Our question concerns YTaO4 (P-4m2): which pressure yields a volume per atom of 11.623 Å³ within 0.040 Å³? We proceed by running PBE calculations in ABINIT. Calculations are available only at 0, 4, 8, 12 and 16 GPa, so the answer has to be one of these settings.

At 12 GPa, the starting point, the result is 10.935 Å³.
Because pressure lowers the volume per atom and the current value is too low, the search moves to 8 GPa. The result there is 11.141 Å³.
A straight line through the last two runs reaches the target at about −1.4 GPa. The nearest available setting is 0 GPa, which gives 11.640 Å³.
That is close enough to 11.623 Å³, and the search stops after three runs.